Calculations with mBJ in VASP locate the strain along [010] under uniaxial stress that brings the band gap of Al3InN4 (Cm) to 3.261 eV, within 0.006 eV. Structural relaxation preceded the calculations and was done with r2SCAN. Values exist only at -1.5, -0.75, 0, +0.75 and +1.5 %, with no intermediate settings.

The first run, at +1.5 %, gives 3.279 eV. With the first run at the end of the range already too high, the remaining candidates lie on one side. Of these, 0 % comes next and gives 3.215 eV. By a straight line through the two latest runs, the target lies at about +1.08 %, so +0.75 % is next, giving 3.250 eV. The target of 3.261 eV lies between the results for the adjacent settings +0.75 % and +1.5 %, neither of which is within the tolerance. The search therefore ends without a match. The nearest result, 3.250 eV, belongs to +0.75 %, and linear interpolation places the target at about +1.03 %.